**Search over the biaxial strain in the (001) plane for a target mean nearest-neighbour distance of YTiGe (P4/nmm)**

For YTiGe (P4/nmm), the biaxial strain in the (001) plane was varied to bring the mean nearest-neighbour distance to 2.782 Å, within 0.003 Å. Each run was a PBEsol calculation in GPAW 26.7.0. Calculations could be done only for the settings -2.4, -1.2, 0, +1.2 and +2.4 %, and no values between or beyond these were available.

The first setting tried was 0 %, and the result was 2.796 Å.

At this point the value was too high. From physics, stretching a crystal usually moves its atoms apart. Following this, -1.2 % was run next and gave 2.782 Å. The result was within the tolerance, and the search ended here after two runs.